Goal: the biaxial strain in the (001) plane at which the mean nearest-neighbour distance of TaWMo3 (Cm) reaches 2.709 Å, within 0.004 Å. Calculations use PBEsol in VASP. The available settings are -3.6, -2.4, -1.2 and 0 %. No others can be run.

At -3.6 %, the first calculation gives 2.629 Å.
Stretching a crystal usually moves its atoms apart. The value so far is too low. So -2.4 % is tried next. It gives 2.655 Å.
Drawing a straight line through the two latest runs points to about +0.1 %. So the next run is at 0 %, which gives 2.711 Å.
The value is within the tolerance. The target was 2.709 Å. Runs made: three runs.